Finding a target volume per atom among crystals that contain silicon

The task is to find, among 12 crystals that contain silicon, one with a volume per atom of 13.944 Å³, within 0.200 Å³. Candidates are calculated one by one with r2SCAN in GPAW.

The table gives the mean atomic mass, known for all candidates.

```
candidate     structure  mean atomic mass (u)
CoRuSi2          P4/mmm                    54
Si4GeSnC6            Cm                    31
AlMoSi           P3_212                    50
PtSiPb     half-Heusler                   143
Ta6WSi7            C2/m                   105
ZrNiRuSi2         I-4m2                    61
Ti2WSi5Ge            C2                    55
Si3SnC4           P-43m                    31
V5CrSi2           P-4m2                    45
Ni3PtSi4             R3                    60
Mo3Si5C8           P3m1                    33
TiVSiGe            Pmmn                    50
```

The choice rests on earlier results for crystals that contain silicon. In these, the mean atomic mass and the volume per atom mostly rise together.

1. The search begins with Ta6WSi7, whose volume per atom is 15.991 Å³.
2. The result is above the target. So the next pick is ZrNiRuSi2, with a lower mean atomic mass of 61 u. It gives 14.511 Å³.
3. The last two results define a straight line. It meets the target near a mean atomic mass of 44 u. Closest left: V5CrSi2, at 45 u, giving 12.641 Å³.
4. From the last two results, a straight line gives a mean atomic mass of about 56 u. The candidate Ti2WSi5Ge, at 55 u, is nearest. It gives 14.035 Å³.

The result is within the tolerance. The search ends with this crystal.